Calculations in SIESTA 5.4.2 with PBE give the minimum direct gap of one candidate at a time. The search covers 9 crystals of space group Imma. The target is 1.46 eV, within 0.10 eV. Below is the mean nearest-neighbour distance of each candidate, taken from earlier calculations.

| candidate | mean nearest-neighbour distance (Å) |
|---|---|
| SrZrO3 | 2.1931 |
| MgGa2O4 | 1.9467 |
| Si2Ge | 2.4012 |
| Hf2SnN4 | 2.1209 |
| MgH2 | 1.8572 |
| Zr2SnN4 | 2.1358 |
| Sc2AlInN4 | 2.1922 |
| SrSnO3 | 2.1874 |
| LaAlO3 | 2.0381 |

We can use a trend here. Earlier results for crystals of space group Imma show that the minimum direct gap is mostly smaller where the mean nearest-neighbour distance is larger. This points to the next candidate.

Candidate one is Sc2AlInN4. Its calculated minimum direct gap is 1.12 eV. The value is below the target. Next is Zr2SnN4, with a smaller mean nearest-neighbour distance of 2.1358 Å. It gives 1.29 eV. A straight line through the last two results puts the target at a mean nearest-neighbour distance of about 2.0794 Å. Of those left, LaAlO3 comes nearest, at 2.0381 Å. It gives 3.79 eV. Linear estimate: mean nearest-neighbour distance near 2.1292 Å. Of the remaining crystals, Hf2SnN4 is closest (2.1209 Å). The calculation gives 1.48 eV. This is close enough to 1.46 eV. The answer is Hf2SnN4, with 1.48 eV, after four runs.